### Drude plasma energy of BeNi (CsCl type) as a function of share of Be replaced by Al

For BeNi (CsCl type), the Drude plasma energy is to be brought to 7.088 eV, within 0.010 eV, by choice of share of Be replaced by Al. Each run is a calculation with PBE in VASP 6.6.1. The set of settings for which results can be obtained is limited to 0, 33.3, 66.7 and 100 %.

The search begins at 0 %, where the value is 6.427 eV.

The first run lies at a limit of the range, and its result is too low. Only one direction is left. The run at 33.3 % gives 6.523 eV.

Right direction, too short a step. The next run, at 100 %, gives 7.109 eV.

The target is enclosed by the runs at 33.3 % and 100 %. At 66.7 %, between them, the value is 7.085 eV.

The tolerance is met, so no further run is needed.

The interpolated setting for exactly 7.088 eV is about 70.9 %.